Target: a band gap of 0.738 eV for AlGaS3 (Cm), within 0.010 eV. The setting varied is share of S replaced by Se, and each run uses PBEsol in GPAW 26.7.0. No settings other than 0, 33.3, 50, 83.3 and 100 % are available for calculation.

The search starts at 0 %, which gives 1.304 eV.

The search began at one end of the range, where the value came out too high. Moving to the only side left, 50 % gives 0.820 eV.

That moved towards the target but fell short. Going further, to 83.3 %, gives 0.740 eV.

The result is close enough to the target, and no further runs are needed.